Search among crystals of space group C2 for a crystal with the wanted effective hole mass

This search looks for a crystal with an effective hole mass of 2.070 mₑ, within 0.070 mₑ, among 12 crystals of space group C2. Each candidate in turn gets an r2SCAN calculation in the unnamed code.

The following table lists the band gap for each candidate, taken from earlier calculations.

| candidate | band gap (eV) |
|---|---|
| YSc4GaN6 | 0.879 |
| Cd2SiGeAs2P2 | 1.180 |
| LaYTa2O8 | 4.615 |
| Al2Ga3InP6 | 1.875 |
| Mg2Ge2AsP3 | 1.662 |
| YSc4InN6 | 1.120 |
| Ti2SiGeO8 | 4.579 |
| Cd2Ge2AsP3 | 0.946 |
| Li2Ga2SeS3 | 3.351 |
| ScInGe2O7 | 3.654 |
| YSc4AlN6 | 0.663 |
| Zn2Sn2AsP3 | 0.994 |

The choice follows a trend in earlier results for crystals of space group C2: where the band gap is larger, the effective hole mass is mostly larger as well. The first candidate is Cd2SiGeAs2P2, with an effective hole mass of 0.197 mₑ. Too low, so we turn to Ti2SiGeO8, whose band gap of 4.579 eV is larger. It gives 2.105 mₑ. This crystal matches the target of 2.070 mₑ, so no further candidate is needed.